For PbTiO3 (I4/mcm), a lattice parameter c of 7.90 Å is wanted, with a tolerance of 0.01 Å. The pressure is changed from run to run, and the lattice parameter c is calculated each time with PBE in VASP. It should be kept in mind that runs are possible at 0, 4, 8, 12 and 16 GPa and at no other settings.

The search is started at 12 GPa, where 7.80 Å is obtained. A value that is too low has been obtained. As pressure usually shortens the lattice parameters, the next run is made at 8 GPa. This run yields 7.85 Å. The next setting is found with a straight line through the last two runs, which meets the target at about 4.0 GPa. At 4 GPa, the nearest setting available, a value of 7.90 Å is obtained. The target is therefore met within the tolerance, and the search ends here after three runs.